The aim is to find the share of Co replaced by In at which NaCoO2 (R-3m) attains a lattice parameter c of 15.8323 Å (tolerance 0.0500 Å). Calculations with PBEsol in VASP 6.6.1 are used to answer this. The runs were restricted to 0, 33.3, 66.7 and 100 %, and no other settings can be evaluated.

The run at 0 % returns 15.3816 Å. An extreme setting was used for the first run, and the resulting value fell short of the target. The remaining settings all lie on one side of it. Of these, 33.3 % came next and gave 15.8635 Å. With this result inside the tolerance, the search stops. By interpolation, a value of precisely 15.8323 Å corresponds to roughly 31.1 %.